Which crystal has a volume per atom of 23.52 Å³, within 0.80 Å³? There are 10 crystals of space group P-42m to choose from. We calculate the volume per atom for one at a time, with PBEsol in VASP.

The mean atomic mass is known in advance for each crystal. Here are the values.

| candidate | mean atomic mass (u) |
|---|---|
| B4AsPN2 | 22 |
| Ga4AsPN2 | 52 |
| Zr2HfTiO8 | 45 |
| Li2AuAsSe4 | 75 |
| YAl2InN4 | 39 |
| Al4AsPN2 | 30 |
| Al2HgTe4 | 109 |
| AlGaIn2Sb4 | 102 |
| TaNbCu6S8 | 57 |
| Cu2ZnSnS4 | 55 |

To choose, we look at earlier results for crystals of space group P-42m. There, a larger volume per atom mostly goes with a higher mean atomic mass. The search begins with TaNbCu6S8, which gives 20.02 Å³. The value is below the target. The next candidate should have a higher mean atomic mass. We take Li2AuAsSe4, whose mean atomic mass is 75 u. The result is 23.76 Å³. The search ends here, since this crystal is the one we looked for.